The search here runs through 12 crystals of three elements, looking for a density of 3.0 g/cm³ within 0.2 g/cm³. Each candidate is calculated in turn with PBEsol, using VASP.

The table below lists the mean atomic mass of each candidate, known beforehand.

<table>
<tr><th>candidate</th><th>structure</th><th>mean atomic mass (u)</th></tr>
<tr><td>Zr3HfO8</td><td>Amm2</td><td>48</td></tr>
<tr><td>KLaO2</td><td>R-3m</td><td>53</td></tr>
<tr><td>Nb6As5P</td><td>C2</td><td>80</td></tr>
<tr><td>InPO4</td><td>I4_1/amd</td><td>35</td></tr>
<tr><td>ZrVAl6</td><td>P4/mmm</td><td>38</td></tr>
<tr><td>Mg2CdS3</td><td>Cmc2_1</td><td>43</td></tr>
<tr><td>LiMgF3</td><td>Cmcm</td><td>18</td></tr>
<tr><td>NbGe2Sn</td><td>P-4m2</td><td>89</td></tr>
<tr><td>NbSnC2</td><td>P-4m2</td><td>59</td></tr>
<tr><td>HgPbS2</td><td>R3m</td><td>118</td></tr>
<tr><td>In4Sb3As</td><td>Amm2</td><td>112</td></tr>
<tr><td>HfSiC2</td><td>P6_3mc</td><td>58</td></tr>
</table>

Guided by earlier results for crystals of three elements, the search relies on the finding that those with a higher mean atomic mass mostly show a higher density. A calculation for KLaO2 opens the search and yields 4.8 g/cm³. Since the value is above the target, LiMgF3 follows, its mean atomic mass of 18 u being lower. It returns 3.0 g/cm³. That matches the target of 3.0 g/cm³, so this crystal is the one sought.